This section looks for a crystal among 11 crystals of space group I-4m2 whose Fermi velocity is 9.85 ×10⁵ m/s, within 0.40 ×10⁵ m/s. Candidates are calculated one after another with PBE in GPAW 26.7.0. The table below lists the volume per atom of each candidate, taken from earlier calculations.

```
candidate,volume per atom (Å³)
GaGe,19.2
AlSb,23.4
GaSb,24.0
AlCuPt2,14.4
AlCuAg2,15.6
GaIn,24.0
FeCoPt2,13.8
GaSi,17.4
NbAl2Ni,14.8
SnBi,31.5
InSi,21.5
```

For crystals of space group I-4m2, earlier results suggest that the Fermi velocity is mostly higher where the volume per atom is larger. Candidates are chosen with this in mind. Starting with AlCuPt2, the calculation gives 6.67 ×10⁵ m/s. That is too low, so a crystal with a larger volume per atom comes next: GaSi, with 17.4 Å³. It gives 11.30 ×10⁵ m/s. Drawing a straight line through the last two points, the target lies near a volume per atom of 16.5 Å³. The closest candidate left is AlCuAg2, at 15.6 Å³, with a result of 10.08 ×10⁵ m/s. Here the search is complete. This is the crystal that matches 9.85 ×10⁵ m/s.